# Search among crystals of space group P4/mbm for a target volume per atom

Search over 12 crystals of space group P4/mbm for a volume per atom of 15.9 Å³, to within 0.5 Å³. Calculations: LDA in SIESTA 5.4.2, one crystal at a time.

Each candidate's mean atomic mass, known beforehand, is listed below.

```
candidate  mean atomic mass (u)
NaTaO3                    50.39
LiNbO3                    29.57
Sr2ZrHfO6                 54.09
Sr2HfRuO6                 55.08
GaTlTeSe                 120.17
Sc2Ni2Sn                  65.20
Ca2Au2Pb                 136.26
Y3Au2                    132.13
Sr2NbRuO6                 46.52
AgNbO3                    49.75
AgSbO3                    55.53
SrZrO3                    45.37
```

Guide for the search: among crystals of space group P4/mbm, the mean atomic mass and the volume per atom have mostly risen together in earlier results, a higher mean atomic mass going with a larger volume per atom.

For Sr2ZrHfO6, taken first, the calculated volume per atom is 13.2 Å³. The value is too low, so the next pick has a higher mean atomic mass. AgSbO3, with 55.53 u, gives 12.0 Å³. The result for AgSbO3 runs counter to the rule and away from the target, which shows the mean atomic mass is not all that matters. The search goes on. Result below target. Next candidate Sc2Ni2Sn, whose mean atomic mass of 65.20 u is higher. It gives 15.8 Å³. This is the crystal sought (target 15.9 Å³). Search stopped after three runs.